Among 11 crystals of space group P3_121, we look for one with a volume per atom of 42.6 Å³, to within 1.0 Å³. Calculations use PBEsol in VASP 6.6.1, one candidate per run.

The table below gives the known mean atomic mass of every candidate.

| candidate | mean atomic mass (u) |
|---|---|
| SiO2 | 20 |
| Li | 7 |
| HgTe | 164 |
| Be | 9 |
| Sr | 88 |
| Mg | 24 |
| Sc | 45 |
| Cl | 35 |
| S | 32 |
| Cu | 64 |
| I | 127 |

Earlier results for crystals of space group P3_121 show that those with a higher mean atomic mass mostly have a larger volume per atom. We use this to guide the choice.

The calculation for Be, our first candidate, gives a volume per atom of 7.8 Å³. That's too low, so next is a crystal with a higher mean atomic mass: I, at 127 u. It gives 42.7 Å³. This is the crystal we were looking for, so the search ends here.